The candidates are 10 crystals that contain magnesium. The goal is a volume per atom of 12.47 Å³, within 0.20 Å³. We calculate the volume per atom of one candidate after another, with PBE+U in VASP.

The mean atomic mass of each candidate is already known:

```json
[
  {"candidate": "EuMgGa (Pnma)", "mean atomic mass (u)": 82.0},
  {"candidate": "Mg2CoGe2O7 (P-42_1m)", "mean atomic mass (u)": 30.4},
  {"candidate": "Mg3Fe9O16 (C222)", "mean atomic mass (u)": 29.7},
  {"candidate": "Eu4MgSi2N6 (Fddd)", "mean atomic mass (u)": 59.4},
  {"candidate": "MgCrCuO4 (Pnma)", "mean atomic mass (u)": 29.1},
  {"candidate": "MgNbCoO4 (P4_122)", "mean atomic mass (u)": 34.3},
  {"candidate": "MgCoIr3O8 (P6_3mc)", "mean atomic mass (u)": 60.6},
  {"candidate": "Mg2TiSiO6 (R3)", "mean atomic mass (u)": 22.1},
  {"candidate": "MgMnZn8O10 (P3m1)", "mean atomic mass (u)": 38.1},
  {"candidate": "MgTi2MnO6 (R3)", "mean atomic mass (u)": 27.1}
]
```

Earlier results for crystals that contain magnesium help here. In these, the volume per atom is mostly larger when the mean atomic mass is higher. The first candidate is Mg3Fe9O16. Its volume per atom comes out as 11.17 Å³. The value is too low. A higher mean atomic mass should help, so we try MgNbCoO4 (34.3 u). It gives 11.63 Å³. The last two results give a straight line. The target lies at a mean atomic mass of about 42.7 u. Of the candidates left, MgMnZn8O10 is closest (38.1 u). It gives 12.57 Å³. The result meets 12.47 Å³. This is the crystal we sought, found after three runs.